Using LDA in GPAW, calculate the minimum direct gap of 9 crystals that contain lead one by one until one comes to 3.886 eV within 0.100 eV. The crystal structures used here come from relaxations done with PBEsol. The table gives the mean atomic mass of every candidate, already known before the search.

```
candidate   structure  mean atomic mass (u)
SiGe2PbO8        P3m1                  42.4
Pb8Te7S          Pmmm                 161.4
Pb4Te2SeS        C2/m                 149.4
SrHfTiPbO6       Pmm2                  61.7
ZnWPb2O6        Fm-3m                  76.0
SrPb2P2O8        R-3m                  53.2
Pb2SeS           P2/m                 131.4
Pb3Te2S        I4/mmm                 151.5
BaHf2PbO6        Pmm2                  79.8
```

In earlier results for crystals that contain lead, a smaller minimum direct gap was mostly found together with a higher mean atomic mass. This steers the choice.

Began with Pb8Te7S and got 0.428 eV.

Since the last result is too low, tried SrPb2P2O8 (a lower mean atomic mass, 53.2 u) and got 3.899 eV.

Match found: this is the crystal that was looked for. Search closed.